### Which of the tantalum-doped crystals that contain carbon has the wanted change in volume per atom

Using PBE in GPAW 26.7.0, we calculate the change in volume per atom of 9 tantalum-doped crystals that contain carbon one by one until one reaches −1.408 %, within 0.040 %.

The table below lists the distance to the site's neighbours of each candidate, taken from earlier calculations.

```
candidate  crystal structure                                                                defect  mean distance to neighbours (Å)
Zr2BC                   R-3m                                            Ta-doped, cell of 28 atoms                           2.3246
ZrC                rock salt                                            Ta-doped, cell of 32 atoms                           2.2884
NbSiC2                P6_3mc                                            Ta-doped, cell of 32 atoms                           2.0849
Ti2Si3C5                P3m1                                            Ta-doped, cell of 30 atoms                           2.0403
TiNbC                   P3m1                                            Ta-doped, cell of 27 atoms                           2.1815
Hf2Nb4C5                  C2                                            Ta-doped, cell of 33 atoms                           2.2194
SiSnC2                  P3m1                                            Ta-doped, cell of 36 atoms                           2.0664
Hf4C3N                 Pm-3m                                            Ta-doped, cell of 32 atoms                           2.2713
NbC                   I4/mmm  Ta-doped, +0.75% biaxial strain in the (001) plane, cell of 32 atoms                           2.2374
```

For tantalum-doped crystals that contain carbon, previous results suggest a simple guide: where the distance to the site's neighbours is larger, the change in volume per atom is mostly smaller. The candidates are picked with this in mind. First calculated is Ta-doped Hf2Nb4C5, and the result is −0.036 %. Since the result lies above the target, we turn to a crystal with a larger distance to the site's neighbours. This is Ta-doped Zr2BC, at 2.3246 Å, and it gives −1.420 %. With this result the search is complete, and this is the crystal that was looked for.